Using UPET at the PET-OMAD-S level, we looked for a crystal among 13 crystals that contain aluminium whose shear modulus is 16.44 GPa, within 3.00 GPa, one calculation at a time.

For each candidate, the formation energy from earlier calculations is as follows:

```
candidate              formation energy (eV/atom)
Sc2AlGa3 (R-3m)                             -0.55
AlGaBi2 (P4/mmm)                             0.16
Al5Sb4As (R3m)                              -0.16
Al7Si (P4/mmm)                               0.04
TiTaAl2 (Pmmm)                              -0.33
AlCuRu (half-Heusler)                        0.24
TaAlSiC (R3m)                               -0.23
Ti4AlGaC2 (P-3m1)                           -0.80
MgSc2AlAg4 (P4/mmm)                         -0.32
Al4Sb3P (P-43m)                             -0.19
Al3GaSb4 (P-43m)                            -0.12
ScAl2In3N6 (P3m1)                           -0.70
Zr5HfAl2N2 (Amm2)                           -1.08
```

Among earlier results for crystals that contain aluminium, those with a higher formation energy mostly have a lower shear modulus, which guides the choice here.

We began with MgSc2AlAg4, which gives 30.37 GPa. Too high. A higher formation energy should help, so Al5Sb4As (-0.16 eV/atom) comes next, giving 29.56 GPa. Above the target, hence a higher formation energy: Al7Si, with 0.04 eV/atom, gives 31.55 GPa. The rule of thumb fails for Al7Si, whose result moved away from the target. Clearly the formation energy is not the whole story, and the search continues. As the result is too high, AlCuRu is chosen next, its formation energy of 0.24 eV/atom being higher. It produces 18.52 GPa. This crystal matches the target of 16.44 GPa, and the search stops.